The question is which of 12 crystals of space group P-3m1 has an elastic constant C33 of 150.52 GPa, within 9.00 GPa. The elastic constant C33 is calculated for one candidate at a time with CHGNet 0.3.0 in the chgnet package. For each candidate we already have the mean nearest-neighbour distance from earlier calculations:

```
candidate   mean nearest-neighbour distance (Å)
Cs2SnF6                                   2.278
Sr2MnGeO6                                 2.089
Sr2MnSnO6                                 2.107
La2O3                                     2.440
NaCrS2                                    2.543
Sr2MnSiO6                                 2.006
Pb3Te2Se                                  3.192
W2MoO9                                    1.927
Sr2MnPbO6                                 2.114
CsK2ScV2O8                                2.014
Lu2O3                                     2.220
Tl2SnF6                                   2.229
```

For crystals of space group P-3m1, earlier results show that those with a larger mean nearest-neighbour distance mostly have a lower elastic constant C33. That helps decide which candidate to try next. For the first calculation I took W2MoO9. The result is 254.87 GPa. That is too high, so the next candidate should have a larger mean nearest-neighbour distance: Cs2SnF6, with 2.278 Å. It gives 28.22 GPa. The linear estimate from the last two results is a mean nearest-neighbour distance of roughly 2.089 Å. Sr2MnGeO6, with 2.089 Å, is the closest of those left, and its result is 229.69 GPa. Drawing a straight line through the last two points, the target corresponds to a mean nearest-neighbour distance near 2.163 Å. The nearest remaining crystal is Sr2MnPbO6 (2.114 Å), which gives 136.28 GPa. Since the result is too low, I moved to a crystal with a smaller mean nearest-neighbour distance, namely Sr2MnSnO6 (2.107 Å), which gives 159.97 GPa. To sum up the five runs: the results and the search rule point to a mean nearest-neighbour distance somewhere between 2.107 Å and 2.114 Å for the crystal we want. Looking through the candidates not yet tried, none has a mean nearest-neighbour distance in that interval. The best result so far remains 159.97 GPa, for Sr2MnSnO6.